Among 12 crystals that contain iron, a crystal with a net spin moment per atom of 0.70 μB ± 0.05 μB is sought. Candidates are calculated one after another using VASP 6.6.1 at the rVV10 level.

Earlier calculations provide the density of states near the Fermi level for every candidate, as shown below.

| candidate | DOS within 0.2 eV of the Fermi level (states/eV per atom) |
|---|---|
| FePt (WC type) | 0.9 |
| Mg2FeBr5Cl (P3m1) | 0.4 |
| FeCoNi2B2 (Fmm2) | 1.0 |
| TaFeSe2S2 (P-6m2) | 0.7 |
| Fe3Pt (Cu3Au type) | 1.2 |
| FeClO (Pmmn) | 1.0 |
| FeI2 (CdI2 type) | 1.1 |
| FeBr2 (CdI2 type) | 1.0 |
| NbFeTe2Se2 (P-6m2) | 0.9 |
| CdFeBr4 (C2/m) | 0.6 |
| MnFePBr (Pmm2) | 0.7 |
| VFeSe2S2 (P-6m2) | 0.6 |

For crystals that contain iron, earlier results indicate that the net spin moment per atom is mostly larger where the density of states near the Fermi level is higher. The candidates are chosen on this basis.

Starting with FePt, a value of 1.56 μB was obtained. To bring the value down, the search moved to a lower density of states near the Fermi level: CdFeBr4, with 0.6 states/eV per atom, gave 0.67 μB. With this result inside the tolerance, the search among the crystals was concluded after two runs.